## A screen of crystals that contain tin by net spin moment per atom

To find which of 9 crystals that contain tin reached a net spin moment per atom of 1.86 μB, within 0.05 μB, candidates were calculated singly with PBE in VASP.

The table below shows the density of states near the Fermi level for every candidate, taken from earlier calculations.

<table>
<tr><th>candidate</th><th>structure</th><th>DOS within 0.2 eV of the Fermi level (states/eV per atom)</th></tr>
<tr><td>Li2MnSn</td><td>Heusler</td><td>0.5</td></tr>
<tr><td>MnFeSn4</td><td>I422</td><td>0.6</td></tr>
<tr><td>CuSn3O4</td><td>P4/mmm</td><td>0.3</td></tr>
<tr><td>Zr3Mn3Sn2</td><td>P-6m2</td><td>1.0</td></tr>
<tr><td>MnAlPtSn</td><td>F-43m</td><td>0.6</td></tr>
<tr><td>Mn5FeSn2</td><td>Amm2</td><td>0.9</td></tr>
<tr><td>CdCu2SnO4</td><td>P4mm</td><td>0.3</td></tr>
<tr><td>BaRu2SnO6</td><td>Imm2</td><td>0.6</td></tr>
<tr><td>Mn2CoSn</td><td>F-43m</td><td>1.3</td></tr>
</table>

Among crystals that contain tin, a higher density of states near the Fermi level had mostly gone together with a larger net spin moment per atom in earlier results. The search made use of this.

The first candidate was Li2MnSn, with a net spin moment per atom of 1.08 μB. Since the value was below the target, Mn5FeSn2 was tried next, with a higher density of states near the Fermi level of 0.9 states/eV per atom. The result was 1.32 μB. Too low, and the search moved to a higher density of states near the Fermi level, choosing Mn2CoSn (1.3 states/eV per atom), which gave 1.87 μB. This crystal met the target, and the search ended there.